### Finding the biaxial strain in the (100) plane that gives PbBiClO2 (Cmcm) its target static permittivity

At which biaxial strain in the (100) plane does the static permittivity of PbBiClO2 (Cmcm) hit 25.5, within 0.2? We find out by running PBEsol calculations in VASP. For this study, runs are limited to -3, -2, -1 and 0 %, with nothing in between.

The first run, at 0 %, gives 26.9. Too high at the very first setting, which was already at the edge of the range. So the search can only continue on one side, and -2 % is the next stop. It returns 24.3.

The straight line through the two most recent runs hits the target around -1.1 %. At -1 %, the nearest available setting, we get 25.4. That is inside the tolerance, so the search stops here after three runs.